# In-plane stress of SiGeO4 (I-4) as a function of biaxial strain in the (110) plane

The aim is to find the biaxial strain in the (110) plane at which SiGeO4 (I-4) has an in-plane stress of 0.77 GPa to within 0.20 GPa. Each run is a PET-OMat-S calculation in UPET 0.3.1. No settings other than -2.4, -1.2, +1.2 and +2.4 % can be run.

We start at -2.4 % and obtain -1.80 GPa. The current value is too low. It is known that more stretching needs more tensile stress. Accordingly, -1.2 % comes next and yields -0.92 GPa.

By a linear estimate, the target lies at about +1.1 %. The next run uses +1.2 %, the nearest available, and gives 0.91 GPa. That matches the target of 0.77 GPa within the tolerance, and the search stops here.